# Pressure required for a target band gap in NbBiO4 (Cmmm)

The task is to find the pressure at which the band gap of NbBiO4 (Cmmm) reaches 0.94 eV, within 0.02 eV. This is determined by calculations with PBEsol in GPAW 26.7.0. Runs are limited to 0, 4, 8, 12 and 16 GPa.

The first run, at 0 GPa, gives 1.29 eV. Because the first run was made at an end setting and gave a value above the target, the search can continue on one side only. The next run uses 8 GPa and gives 1.10 eV.

A linear estimate from the last two points puts the target near 14.7 GPa. The run at 16 GPa, the closest available setting, gives 0.93 eV. This is within the tolerance, and the search ends.